**Tuning the band gap of NaBr (rock salt) by share of Na replaced by Li**

The aim is to find the share of Na replaced by Li at which the band gap of NaBr (rock salt) reaches 4.274 eV, within 0.040 eV. Calculations with PBEsol in VASP are used to answer this. Runs can be carried out at 0, 25, 50, 75 and 100 %, and at no other settings.

The search begins at 100 %, where the result is 4.991 eV. Because the opening run at the extreme end of the range already produced a value above the target, the search could move in one direction only. At 75 % the result was 4.624 eV. The last two runs, joined by a straight line, point to roughly 51 %. Since 50 % is the nearest setting available, it is calculated next and gives 4.370 eV. Since the last step did not go far enough, the setting is moved further in the same direction, to 25 %, where the result is 4.191 eV. The target 4.274 eV falls between the results for 25 % and 50 %, which are adjacent settings. Both miss the tolerance. Closest: 25 %, at 4.191 eV. A straight line between the two results crosses the target near 37 %.

Listed in the table that follows are all of the runs discussed above, from first to last.

| share replaced (%) | band gap (eV) |
|---|---|
| 100 | 4.991 |
| 75 | 4.624 |
| 50 | 4.370 |
| 25 | 4.191 |